The share of Ca replaced by Sr required for CaF2 (fluorite) to have a Debye temperature of 450.6 K, within a tolerance of 8.0 K, is found through a series of PET-OMAD-S calculations in UPET. Calculations are available only at the settings 0, 25, 50, 75 and 100 %.

A first calculation at 0 % yields 511.4 K. The value from the first run, made at the end of the available range, is too high. The search accordingly moves to the settings that remain on one side, beginning with 50 %, which gives 428.5 K. A straight line through the last two runs reaches the target at about 37 %. The nearest available setting is 25 %, which gives 468.0 K. Between the neighbouring settings 25 % and 50 % the result passes the target of 450.6 K, yet neither value is within the tolerance. The best available approximation is 25 %, which gives 468.0 K. Linear interpolation places the target at roughly 36 %.